Looking through crystals of space group C2/m that contain sulfur for a crystal of the right Young's modulus

We want to find, among 10 crystals of space group C2/m that contain sulfur, one with a Young's modulus of 109.97 GPa (within 2.00 GPa). Each candidate is calculated in turn using r2SCAN in the unnamed code.

Here is the mean nearest-neighbour distance for each candidate, taken from earlier calculations:

```
candidate    mean nearest-neighbour distance (Å)
Ca2Mg4TeS5                                  2.68
Ca2Mg4Te3S3                                 2.70
GeSnSeS3                                    2.48
Ca6Ge2SO                                    2.54
Cd5PbS6                                     2.69
Ca2Mg4Te5S                                  2.91
CdPbS2                                      2.72
CdPb5S6                                     2.84
Ti2NiS4                                     2.37
Al2NiS4                                     2.36
```

For crystals of space group C2/m that contain sulfur, earlier results show that those with a larger mean nearest-neighbour distance mostly have a lower Young's modulus. That helps decide which candidate to try next.

Starting with CdPbS2, the calculated Young's modulus is 74.19 GPa.

This is too low. Going to a smaller mean nearest-neighbour distance leads to GeSnSeS3, at 2.48 Å, which gives 77.12 GPa.

That falls short, so the next candidate is Al2NiS4, with a smaller mean nearest-neighbour distance of 2.36 Å. Its result is 110.60 GPa.

This crystal matches the target within tolerance, which ends the search.